## Step by step: reaching a chosen band gap in InP (zinc blende) by changing the share of In replaced by Ga

Our question is simple to state: what share of In replaced by Ga brings the band gap of InP (zinc blende) to 1.165 eV, to within 0.040 eV? Calculations with PBEsol in VASP 6.6.1 will tell us. Runs are available at 0, 25, 50, 75 and 100 % and at no other settings.

To begin, we try 25 %. The result is 0.768 eV. Since the value is too low and one run gives no direction, we probe at 50 %. This gives 0.906 eV. A straight line through the last two runs reaches the target at about 97 %. The nearest available setting is 100 %, which gives 1.453 eV. The straight line through our last two points crosses the target near 74 %. Running at 75 %, the closest setting, gives 1.171 eV. This result is close enough to the target, so the search stops after four runs.